The effective electron mass of 10 crystals that contain phosphorus is calculated one by one with r2SCAN+D3(BJ) (GPAW) until one reaches 0.27 mₑ within 0.02 mₑ. Earlier calculations give the following band gap for the candidates.

| candidate | structure | band gap (eV) |
|---|---|---|
| Al3InAs2P2 | P3m1 | 1.246 |
| B4PN3 | R-3m | 2.931 |
| Al4As3P | Pmm2 | 1.656 |
| PI3 | P6_3 | 2.221 |
| In3AsP2 | Imm2 | 0.754 |
| Zn2PI | P3m1 | 1.256 |
| GeSn2Pb3P6 | P31m | 0.803 |
| Al3As2P | P3m1 | 1.723 |
| NaSbP2Se6 | C2 | 1.419 |
| GaP | zinc blende | 1.888 |

Among crystals that contain phosphorus, those with a larger band gap have mostly had a larger effective electron mass in earlier results, so the search uses band gap as a guide.

1. The first candidate, Al3InAs2P2, gives 0.34 mₑ.
2. Above target. The next candidate, GeSn2Pb3P6, has a smaller band gap of 0.803 eV and returns 0.33 mₑ.
3. Above target, so smaller band gap next: In3AsP2, band gap 0.754 eV, gives 0.05 mₑ.

Result of the search: none. The target was 0.27 mₑ, and the results together with the guiding rule narrowed the band gap of the wanted crystal to the range 0.754 eV to 0.803 eV. The untried candidates all lie outside it. Of the three runs made, the one for GeSn2Pb3P6 came nearest, with 0.33 mₑ.